Screening crystals that contain titanium for a target refractive index

This entry records a search among 13 crystals that contain titanium for one with a refractive index of 1.700, within 0.070. Candidates are calculated one after another with PBEsol, using the unnamed plane-wave code.

The band gap of each candidate, known from earlier calculations, is listed below.

| candidate | band gap (eV) |
|---|---|
| SrTiO3 (cubic perovskite) | 1.85 |
| BaSrZrTiO6 (F-43m) | 2.42 |
| TiO2 (Fd-3m) | 3.33 |
| Sr2ZrTiO6 (Fm-3m) | 2.44 |
| Ba3HfTi2O9 (Cmmm) | 2.14 |
| TiSnO4 (I-4m2) | 2.41 |
| SrTiO3 (I4/mcm) | 1.97 |
| TiZnN2 (P3m1) | 1.03 |
| Hf3TiO8 (I-42m) | 3.44 |
| Hf3TiO8 (P-4m2) | 2.33 |
| TiSn3O8 (I-42m) | 1.93 |
| TiCoSb (half-Heusler) | 1.11 |
| KTiTlF6 (P3m1) | 3.76 |

For crystals that contain titanium, previous results suggest that the refractive index is mostly lower when the band gap is larger, and the candidates are chosen with this in mind. Hf3TiO8 (P-4m2) is tried first and gives 2.446. As the result is too high, the search moves to a larger band gap, choosing TiO2 (3.33 eV). This gives 1.792. The last two results, joined by a straight line, reach the target at a band gap of approximately 3.47 eV. The next candidate is therefore Hf3TiO8 (I-42m) (3.44 eV), giving 2.341. Contrary to the rule of thumb, Hf3TiO8 (I-42m) takes the value further from the target. Evidently the band gap is not the only factor. As the result is too high, the search moves to a larger band gap, choosing KTiTlF6 (3.76 eV). This gives 1.672. That matches the target of 1.700, and the search stops after four runs.